To find a crystal with a density of 4.2 g/cm³ (within 0.2 g/cm³) among 10 crystals of space group P-4m2 that contain oxygen, I ran CHGNet 0.3.0 calculations in the chgnet package, one candidate after another.

The mean atomic mass of every candidate is already known and is listed below.

| candidate | mean atomic mass (u) |
|---|---|
| MgZnO2 | 30 |
| TiTaO4 | 49 |
| ZrHfO4 | 56 |
| ZnCdO2 | 52 |
| ZrHf3O8 | 63 |
| Hf3VO8 | 60 |
| Hf3SnO8 | 65 |
| Hf3NbO8 | 63 |
| HfSnO4 | 60 |
| NbAlO4 | 31 |

Within crystals of space group P-4m2 that contain oxygen, earlier results point to a higher density for those with a higher mean atomic mass in most cases, so I used that as a guide.

First up was TiTaO4, at 7.5 g/cm³. Since the result is above the target, I picked MgZnO2, whose mean atomic mass is lower, at 30 u. It came out at 4.1 g/cm³. So this is the crystal in question, and the search ended after two runs.